The task was to find the biaxial strain in the (010) plane that brought the volume per atom of WMo (Cmmm) to 16.385 Å³, within 0.020 Å³. Calculations were done with CHGNet 0.3.0 in the chgnet package. Runs were possible only at 0, +1.5, +3 and +4.5 %.

The first run, at 0 %, gave 16.078 Å³.

+3 % came next and gave 16.377 Å³. It was chosen because the value had been too low and stretching a crystal usually gives it more volume. That result lay close enough to the target of 16.385 Å³, so no further runs were made.